Finding the biaxial strain in the (0001) plane at which NiPd (R-3m) reaches a target strain normal to the plane

The question is at which biaxial strain in the (0001) plane the strain normal to the plane of NiPd (R-3m) reaches 1.070 %, within 0.100 %. This can be answered with calculations using CHGNet 0.3.0 in the chgnet package. Of all the settings one might want, only -1.5, -0.75, +0.75 and +1.5 % can actually be computed.

A first run at +1.5 % comes out at -1.255 %. The value so far is too low. Since a crystal that is stretched in a plane usually gets thinner across it, the next setting to try is -0.75 %, which gives 0.725 %.

The direction was right, but the step was too short. At -1.5 % the result is 1.440 %. The neighbouring settings -1.5 % and -0.75 % give results on either side of 1.070 %, but both miss the tolerance, and there is nothing in between to try. The better of the two is -0.75 %, with 0.725 %. Linear interpolation between them suggests the target would be reached at about -1.11 %.